**A screen of crystals that contain magnesium by effective hole mass**

Using mBJ in VASP 6.6.1, we calculate the effective hole mass of 13 crystals that contain magnesium one by one until one reaches 0.531 mₑ, within 0.090 mₑ. Before these calculations, the structures had been relaxed with another method, PBEsol. Values of the minimum direct gap for all candidates, known from earlier calculations, are given here.

```
candidate            minimum direct gap (eV)
MgZnCd2S4 (P3m1)                       2.903
MgHg4S5 (I-4m2)                        1.154
MgCdSn2O6 (R3)                         3.715
MgZn2TeSe2 (P3m1)                      2.092
MgZnO2 (Ima2)                          3.608
Mg5ZnSe6 (Cmmm)                        1.922
Mg2SeS (R-3m)                          3.766
Mg2SeSO8 (Amm2)                        6.089
MgSe2O5 (C2/c)                         4.513
Mg3HfSn2O9 (P4/mmm)                    3.490
Mg2SiGeO6 (R3)                         6.760
MgSiO3 (Pnma)                          7.329
MgZnAl4O8 (F-43m)                      6.214
```

For crystals that contain magnesium, previous results suggest a simple guide: where the minimum direct gap is larger, the effective hole mass is mostly larger as well. The candidates are picked with this in mind.

For MgSiO3, the first candidate, the calculated effective hole mass is 1.732 mₑ.

Because this is too high, we try MgSe2O5, which has a smaller minimum direct gap (4.513 eV), and obtain 2.056 mₑ.

The result for MgSe2O5 moved away from the target, against the rule of thumb, so the minimum direct gap is not all that counts. The search continues. Since the result lies above the target, we turn to a crystal with a smaller minimum direct gap. This is MgHg4S5, at 1.154 eV, and it gives 0.408 mₑ.

The last two points, on a straight line, reach the target at a minimum direct gap near 1.405 eV. The nearest candidate still untried is Mg5ZnSe6 (1.922 eV), which gives 0.590 mₑ.

This crystal is the one that was looked for, so the search ends here.